# GaAs (zinc blende): setting the mean nearest-neighbour distance by way of the biaxial strain in the (111) plane

The question here is at which biaxial strain in the (111) plane the mean nearest-neighbour distance of GaAs (zinc blende) reaches 2.464 Å, within 0.003 Å, and we answer it with PBE calculations in VASP. We're limited here, because the only settings available for a run are -3, -1.5, 0, +1.5 and +3 %.

Beginning at 0 %, the result is 2.489 Å.
What we have so far is too high. Physics helps here: stretching a crystal usually moves its atoms apart. Following that, the next setting is −1.5 %, and it gives 2.464 Å.
That does it: at −1.5 % we get 2.464 Å, which meets the target of 2.464 Å, after two runs.